We determine the share of Se replaced by S at which the density of Na2MgSe2 (P-4m2) reaches 2.184 g/cm³, within 0.050 g/cm³, using PBEsol+D3(BJ) calculations in SIESTA 5.4.2. Calculations are available only at 0, 25, 50, 75 and 100 %.

The first run, at 0 %, gives 2.852 g/cm³. At the extreme setting the first result was too high, which leaves settings on one side only. The next run, at 50 %, gave 2.405 g/cm³. A straight line through the last two runs reaches the target at about 75 %. The nearest available setting, 75 %, gives 2.151 g/cm³. The result meets the target of 2.184 g/cm³ within the tolerance, ending the search after three runs.